At which biaxial strain in the (001) plane does the static permittivity of MgO (rock salt) come to 9.77, within 0.04? Calculations with PBE+D2 in Quantum ESPRESSO 7.5 are used to answer this. Calculations are available only at the following settings: -1.6, -0.8, 0, +0.8 and +1.6 %.

A first calculation at 0 % gives 10.11. Too high so far. To find out which way to move, a second run is made at +1.6 %, and it yields 11.15. The last two runs, joined by a straight line, point to about -0.52 %. The nearest setting that can be used is -0.8 %, giving 9.86. The step was in the right direction but fell short. A run further on, at -1.6 %, yields 9.75. This value is acceptable, being within the tolerance, and the search concludes with four runs in all. Between the runs, interpolation puts exactly 9.77 at about -1.455 %.